### Exercise: matching a substitution energy within a set of palladium-doped crystals

Using the unnamed code and PBEsol, the substitution energy of 10 palladium-doped crystals is calculated candidate by candidate until one reaches 4.747 eV within 0.400 eV.

The distance to the site's neighbours of each candidate is known from earlier calculations and is listed in the table below.

| candidate | crystal structure | defect | mean distance to neighbours (Å) |
|---|---|---|---|
| SiO2 | P4_12_12 | Pd-doped, cell of 24 atoms | 1.904 |
| SrCuAs | P6_3/mmc | Pd-doped, cell of 24 atoms | 2.494 |
| CdSe | wurtzite | Pd-doped, cell of 36 atoms | 2.490 |
| ZnTe | zinc blende | Pd-doped, cell of 32 atoms | 2.605 |
| CuPt7 | Fm-3m | Pd-doped, cell of 32 atoms | 2.740 |
| TiPt3 | P6_3/mmc | Pd-doped, cell of 32 atoms | 2.754 |
| SiC | P6_3mc | Pd-doped, cell of 48 atoms | 2.055 |
| Ta2O5 | Cmmm | Pd-doped, cell of 28 atoms | 1.961 |
| RuO2 | P4_2/mnm | Pd-doped, cell of 24 atoms | 2.041 |
| Ag2BiO3 | Pc | Pd-doped, cell of 24 atoms | 1.994 |

Earlier results for palladium-doped crystals show that those with a larger distance to the site's neighbours mostly have a lower substitution energy. This guides the choice of the next candidate.

To start, we take Pd-doped SiO2, which gives 10.309 eV. Too high, then. Next is Pd-doped CdSe, whose distance to the site's neighbours of 2.490 Å is larger, and it yields 2.195 eV. Too low, then. Next is Pd-doped SiC, whose distance to the site's neighbours of 2.055 Å is smaller, and it yields 4.864 eV. Since this crystal meets the target, the search is complete after three runs.